Our search covers 9 films with (001) faces. The target is an ionisation energy of 11.02 eV with a tolerance of 0.20 eV. Each step is one calculation with HSE06@PBE in GPAW 26.7.0. The atomic positions and cell shapes had already been relaxed with r2SCAN. The present calculations start from those structures.

We start from values found in earlier calculations. The following table gives the band gap for each candidate.

```
candidate,crystal structure,film,band gap (eV)
SiO2(001),C2/c,13.7 Å,4.031
Na4ZnCdS4(001),I222,16.3 Å,3.119
Na2Be2O3(001),P2_1/c,9.8 Å,4.628
Ag2CO3(001),P2_1/m,9.8 Å,2.406
SnO2(001),Fd-3m,4.5 Å,2.827
YN(001),rock salt,7.4 Å,1.487
NaBF4(001),Cmcm,3.4 Å,9.637
HfO2(001),Pbca,15.1 Å,5.092
Cs3HF2(001),Immm,19.2 Å,2.997
```

Earlier results for films with (001) faces show that those with a larger band gap mostly have a higher ionisation energy. We use this to guide the choice.

We begin with Na2Be2O3(001). Its ionisation energy comes out as 6.03 eV. Too low. To bring the value up, we move to a larger band gap. The next candidate is NaBF4(001) with 9.637 eV, and it gives 10.95 eV. That is close enough to 11.02 eV, and the search ends with this crystal.